We look among 11 crystals that contain magnesium for an effective hole mass of 1.633 mₑ, within 0.070 mₑ. The effective hole mass is computed for a single candidate at a time, using LDA in SIESTA 5.4.2. Earlier calculations give the minimum direct gap of each candidate. The table lists them.

\begin{tabular}{lrr}
\hline
candidate & structure & minimum direct gap (eV) \\
\hline
Mg3Zn3Se5S & Cm & 1.8 \\
MgPbTeSe & R3m & 1.0 \\
Mg7PbTe2Se6 & Amm2 & 2.1 \\
MgZn2S3 & Pmn2\_1 & 2.5 \\
Mg5ZnO6 & C2/m & 4.1 \\
NaLiMg2F6 & Amm2 & 7.0 \\
MgPb3Se2S2 & Cm & 1.1 \\
MgZn3O4 & Cc & 1.5 \\
MgCdSn2O6 & R3 & 1.8 \\
MgCd2Te3 & I-4m2 & 1.2 \\
MgSe & rock salt & 2.6 \\
\hline
\end{tabular}

Earlier results for crystals that contain magnesium show a pattern. Those with a larger minimum direct gap mostly have a larger effective hole mass. This guides the choice of the next candidate.

We start with MgPb3Se2S2. The result is 0.187 mₑ. Too low. MgSe has a larger minimum direct gap, namely 2.6 eV, so it comes next. It gives 0.336 mₑ. That is too low. So the next crystal should have a larger minimum direct gap. We pick Mg5ZnO6, with 4.1 eV. It gives 1.661 mₑ. That is close enough to 1.633 mₑ. The search among the crystals ends here.